## The volume per atom of SrO (rock salt) as a function of biaxial strain in the (001) plane, and where it meets the target

At what biaxial strain in the (001) plane does the volume per atom of SrO (rock salt) come to 17.19 Å³, within 0.04 Å³? Calculations with r2SCAN in the unnamed plane-wave code will settle this. The calculations are limited to a fixed set of settings, namely -1.6, -0.8, 0, +0.8 and +1.6 %, and no values in between are available.

The first run, at -0.8 %, gives 16.97 Å³. The value so far is too low. Since stretching a crystal usually gives it more volume, the next setting should lie on the side this indicates, and so we take 0 %, which gives 17.17 Å³. That meets the tolerance, and we can stop after two runs.